## Search over strain along [010] under uniaxial stress for a chosen minimum direct gap of Ta2O5 (Cmmm)

At what strain along [010] under uniaxial stress does the minimum direct gap of Ta2O5 (Cmmm) come to 2.863 eV within 0.009 eV? I determined this with PBE calculations in VASP. The available runs cover -2, -1, 0, +1 and +2 % and nothing in between.

The run at −1 % comes out at 2.736 eV. The value is too low. With a single run I cannot tell the direction, so I make a second run at −2 %, which gives 2.690 eV.

A linear estimate gives about +1.8 %. The nearest available setting is +2 %, and there the value is 2.865 eV. This lies close enough to the target of 2.863 eV, and I stopped after three runs.